Among 12 crystals of three elements, we look for one with a band gap of 1.923 eV within 0.300 eV, calculating the band gap with HSE12s in VASP 6.6.1 for one candidate at a time. The crystal structures come from an earlier relaxation with HSE06+D3. Each candidate comes with a known mean atomic mass, collected in the table below.

<table>
<tr><th>candidate</th><th>mean atomic mass (u)</th></tr>
<tr><td>Zn2Al2Se5 (P-3m1)</td><td>64</td></tr>
<tr><td>GeSeS (P2_1/c)</td><td>61</td></tr>
<tr><td>GeSeS (Pc)</td><td>61</td></tr>
<tr><td>Ca2Al2Se5 (P-3m1)</td><td>59</td></tr>
<tr><td>Mg2Al2Se5 (P-3m1)</td><td>55</td></tr>
<tr><td>GeH3F (P2_1/c)</td><td>19</td></tr>
<tr><td>Al2Cd2Se5 (P-3m1)</td><td>75</td></tr>
<tr><td>PbH3F (Pnma)</td><td>46</td></tr>
<tr><td>As2Te2S (R-3m)</td><td>87</td></tr>
<tr><td>H3CF (P2_1/c)</td><td>7</td></tr>
<tr><td>SiSeS (P2/m)</td><td>46</td></tr>
<tr><td>SiH3F (P2_1/c)</td><td>10</td></tr>
</table>

Among crystals of three elements, a higher mean atomic mass mostly goes with a smaller band gap, according to earlier results. The search uses this to pick the next candidate.

1. We begin with Mg2Al2Se5, which gives 2.263 eV.
2. This is too high, so we turn to a crystal with a higher mean atomic mass: Ca2Al2Se5, with 59 u, which gives 1.762 eV.

This crystal is the one the search looks for, so it ends here.